For SiGe (wurtzite), we search for the biaxial strain in the (0001) plane that brings the mean nearest-neighbour distance to 2.3673 Å. A result within 0.0020 Å counts as a match. The method is PBEsol, and the program is Quantum ESPRESSO 7.5. The runs are limited to -2.4, -1.6, -0.8 and 0 %.

We start at 0 %. The result is 2.3923 Å. The value so far is too high. We know that stretching a crystal usually moves its atoms apart. So the next run used −0.8 %. It gave 2.3792 Å. A linear estimate from the last two runs gives about −1.53 %. The closest setting we have is −1.6 %. The run there gives 2.3665 Å. That is close enough to the target of 2.3673 Å. The search stops here.